Finding the biaxial strain in the (100) plane that gives Co2PtIr (I-4m2) a chosen density

The question now is at which biaxial strain in the (100) plane the density of Co2PtIr (I-4m2) reaches 16.91 g/cm³, to within 0.02 g/cm³. I answer it with PBEsol calculations in VASP. I can only run the calculation at -1, -0.5, 0, +0.5 and +1 %, so I will restrict the search to these settings.

The first run, at 0 %, gives 16.76 g/cm³.

The current result is too low. I use the fact that stretching a crystal usually lowers its density, so -0.5 % is the natural next step. It gives 16.83 g/cm³.

A linear estimate based on the last two runs points to about -1.07 %. At -1 %, the nearest available setting, the result is 16.91 g/cm³.

That is within the tolerance, so I stop here.